# Finding the biaxial strain in the (0001) plane that gives Ba3Mn2IrO9 (R3m) a target maximum atomic spin moment

The target is a maximum atomic spin moment of 2.21 μB for Ba3Mn2IrO9 (R3m), within 0.01 μB. We calculate with PBEsol in Quantum ESPRESSO to locate the biaxial strain in the (0001) plane that gives it. Runs are available at -4.5, -3, -1.5 and 0 % and at no other setting.

The first run, at 0 %, gives 2.24 μB. With the first run at an end setting already too high, the search continues in the one direction left open. It tries -1.5 % and obtains 2.21 μB. This falls inside the tolerance, and no further run is needed.